### Biaxial strain in the (11-20) plane required for a target density in GaAlN2 (P3m1)

The aim is to find the biaxial strain in the (11-20) plane at which the density of GaAlN2 (P3m1) reaches 4.84 g/cm³, within 0.01 g/cm³. This is determined from r2SCAN calculations in VASP. No runs can be made at settings other than -1.5, -0.75, 0, +0.75 and +1.5 %.

At −0.75 %, the first calculation gives 4.79 g/cm³.

The last result is too low. Given that stretching a crystal usually lowers its density, the search moves to −1.5 %. This setting yields 4.84 g/cm³. The value falls inside the tolerance, which ends the search.